I looked for the strain along [001] under uniaxial stress at which Zr2TiPb3O9 (Cm) has a mean nearest-neighbour distance of 2.0761 Å, allowing 0.0004 Å either way, using PBE in Quantum ESPRESSO. As it stands, we can compute results at 0, +0.75, +1.5 and +2.25 % and at no other settings.

I began at 0 %, which gave 2.0774 Å.

With the extreme setting of the first run giving too high a result, every remaining candidate lay on a single side of it. Of these, +0.75 % was tried next, and the calculation returned 2.0764 Å.

As this is within the tolerance, no further runs were needed. The search took two runs in total.